The pressure at which B3AsPN (Cm) attains a chosen mean nearest-neighbour distance

Using tblite with GFN1-xTB, we looked for the pressure at which B3AsPN (Cm) attains a mean nearest-neighbour distance of 1.760 Å, accepting results within 0.001 Å. Runs are available at 0, 2.5, 5 and 10 GPa and at no other settings.

A first run at 0 GPa returns 1.766 Å. The value so far is too high. Since pressure usually brings the atoms closer together, the next run moved to 5 GPa, which gave 1.754 Å. A straight line through the last two runs reaches the target at about 2.5 GPa. The nearest available setting is 2.5 GPa, which gives 1.760 Å. This is within the tolerance of the target value, so the search ends here after three runs.